### Matching a desired density of states near the Fermi level within crystals that contain lanthanum

Among 14 crystals that contain lanthanum, we look for one with a density of states near the Fermi level of 0.54 states/eV per atom within 0.04 states/eV per atom. The density of states near the Fermi level is calculated for one candidate at a time with PBEsol in Quantum ESPRESSO 7.5.

The table below gives the mean nearest-neighbour distance of each candidate. All values come from earlier calculations.

```
candidate   structure  mean nearest-neighbour distance (Å)
LaRh2B2C       I4/mmm                                1.939
LaBC             I4mm                                1.805
LaS         rock salt                                2.903
LaZnNi          P-62m                                2.716
BaLi4La         F-43m                                3.278
LaCoPb2          Cmcm                                2.725
LaTe        NiAs type                                3.225
La3Mg      Cu3Au type                                3.557
LaTe        rock salt                                3.194
LaIr2Si2       P4/nmm                                2.584
La3In      Cu3Au type                                3.510
La2VCrO6          R-3                                2.053
NaLaPb2O6      P4/mmm                                2.272
La2PtSiO6         R-3                                1.965
```

Earlier results are available for crystals that contain lanthanum. They show that the density of states near the Fermi level mostly rises with the mean nearest-neighbour distance, so a larger mean nearest-neighbour distance points to a higher density of states near the Fermi level. This guides the selection.

Candidate 1 is La3Mg. Its density of states near the Fermi level is 1.28 states/eV per atom. The result is above the target. A smaller mean nearest-neighbour distance is chosen next: La2VCrO6, with 2.053 Å, which gives 0.62 states/eV per atom. A linear estimate gives a mean nearest-neighbour distance of about 1.871 Å. Among the remaining candidates, LaBC comes closest at 1.805 Å. It gives 0.56 states/eV per atom. This value is within the tolerance. The search ends with this crystal, after three runs.